### Finding the wanted effective electron mass among crystals of space group P4/mmm

You want to know which of 11 crystals of space group P4/mmm comes to an effective electron mass of 0.544 mₑ, give or take 0.020 mₑ. I work through them one at a time with PBEsol in VASP 6.6.1. We already have the band gap for every candidate from earlier calculations. They are:

```
candidate    band gap (eV)
Ta2AgBiO7            1.625
LiCuCl2              1.359
NaScSn2O6            1.498
RbN3                 3.704
RbAg3IBrCl2          0.399
Y3ClO4               1.441
Na2SnPbI6            0.501
La2ScGaO6            2.811
BaCaTi2O6            1.782
Li2ClF               6.391
RbScHf2O6            1.559
```

The choice follows a trend from earlier results for crystals of space group P4/mmm: a larger band gap mostly comes with a larger effective electron mass.

I start with Y3ClO4, which gives 0.500 mₑ. The result falls short, so a crystal with a larger band gap comes next. For BaCaTi2O6 (1.782 eV) I get 0.549 mₑ. It falls within the tolerance, so this crystal is the one, found after two runs.